Target: a volume per atom of 12.54 Å³, within 0.90 Å³. The candidates are 15 crystals that contain indium. Their volume per atom is calculated one by one with revTPSS in VASP 6.6.1.

For all candidates, the mean atomic mass is known in advance. The values follow.

| candidate | mean atomic mass (u) |
|---|---|
| In4Sb3P (P-43m) | 106.9 |
| InSb (wurtzite) | 118.3 |
| GaInSb2 (P-4m2) | 107.0 |
| GaInAs2 (P-4m2) | 83.6 |
| GaInP2 (P-4m2) | 61.6 |
| MgInB2C2 (Pmm2) | 30.8 |
| InRh (CsCl type) | 108.9 |
| In2Ni6C (Fm-3m) | 66.0 |
| InAlN2 (P-4m2) | 42.5 |
| Li2InAg (F-43m) | 59.1 |
| In4SbAsP2 (Pm) | 89.7 |
| AlGaIn4As5P (Cm) | 80.1 |
| Cs2In2Br3Cl3 (Fmm2) | 84.2 |
| InN (zinc blende) | 64.4 |
| Ga4InAs5 (I-4) | 76.8 |

Among crystals that contain indium, a higher mean atomic mass mostly goes with a larger volume per atom. Earlier results show this. The choice of candidate follows from it.

1. The first candidate is Cs2In2Br3Cl3. Its volume per atom comes out at 36.30 Å³.
2. This lies above the target. The search moves to a lower mean atomic mass. The candidate is MgInB2C2 (30.8 u), and it gives 11.68 Å³.

That is the crystal looked for. No further candidates are needed.